### Setting the maximum zone-centre phonon frequency without LO shift of Ge3Sn (P-4m2) with the biaxial strain in the (100) plane: a worked example

Our task concerns Ge3Sn (P-4m2). We look for the biaxial strain in the (100) plane at which its maximum zone-centre phonon frequency without LO shift is 222.42 cm⁻¹, within 0.60 cm⁻¹. The calculations use GFN1-xTB and run in tblite 0.8.0. Keep in mind that only a few settings are available. They are -1, 0, +1 and +2 %.

First we try 0 %. We obtain 230.03 cm⁻¹. The target is lower than this. With only one run, the direction is unknown. So we also calculate at +1 %, which yields 226.53 cm⁻¹. Draw a straight line through the last two runs. It reaches the target at about +2.2 %. The nearest available setting is +2 %, which gives 222.67 cm⁻¹. This result is within the tolerance. No more runs are needed.

The table below lists every run described above, in the order in which it was made.

| strain (%) | max. phonon at Γ, no LO shift (cm⁻¹) |
|---|---|
| 0 | 230.03 |
| 1 | 226.53 |
| 2 | 222.67 |